The goal is the pressure that brings the linear thermal expansion coefficient at 300 K of SiGe (zinc blende) to 3.5 ×10⁻⁶/K, with a tolerance of 0.1 ×10⁻⁶/K. The runs use PBEsol in VASP. The available runs cover 0, 1.5, 3, 4.5 and 6 GPa and no other settings.

At 3 GPa, the first calculation yields 3.0 ×10⁻⁶/K.

The first result falls short of the target, but one point does not fix the direction. A run at 1.5 GPa gives 3.5 ×10⁻⁶/K. The target of 3.5 ×10⁻⁶/K is met within the tolerance, so no further run is needed.